# Screening crystals of three elements for a given longitudinal speed of sound

This section asks which of 11 crystals of three elements reaches a longitudinal speed of sound of 6.067 km/s, to within 0.100 km/s. Candidates are calculated one by one with PET-MAD-S 1.6 in UPET.

The mean nearest-neighbour distance of each candidate is known from earlier calculations. The following table lists these values.

```
candidate	mean nearest-neighbour distance (Å)
Al4CuMo (I4/mmm)	2.5798
K3NaAu8 (P3m1)	2.9864
In5As4N (R3m)	2.4909
HfWO4 (Pc)	2.0328
Al2In3P5 (Imm2)	2.4335
NbGaN2 (P3m1)	1.9726
HfWO4 (Pmmm)	2.0203
ZrPdSi2 (Pmc2_1)	2.5615
Ta5VC6 (C2/m)	2.1805
LuAlIn2 (P4/mmm)	3.1043
GeSnO4 (Cmmm)	1.9220
```

For crystals of three elements, earlier results link mean nearest-neighbour distance and longitudinal speed of sound. Those with a larger mean nearest-neighbour distance mostly have a lower longitudinal speed of sound. This relation guides the choice. The search starts with NbGaN2, which gives 7.108 km/s. The result is above the target. The next candidate, Ta5VC6, has a larger mean nearest-neighbour distance of 2.1805 Å and gives 5.829 km/s. A straight line through the last two points indicates a mean nearest-neighbour distance of about 2.1418 Å, and HfWO4 (Pc), whose mean nearest-neighbour distance of 2.0328 Å is the nearest among the rest, returns 5.673 km/s. Contrary to expectation, HfWO4 (Pc) lies further from the target. This shows that the mean nearest-neighbour distance alone does not decide the outcome. Being below the target, this calls for a candidate with a smaller mean nearest-neighbour distance. HfWO4 (Pmmm), at 2.0203 Å, gives 6.053 km/s. The result meets the target of 6.067 km/s within the tolerance. This crystal is the one sought, and the search ends after four runs.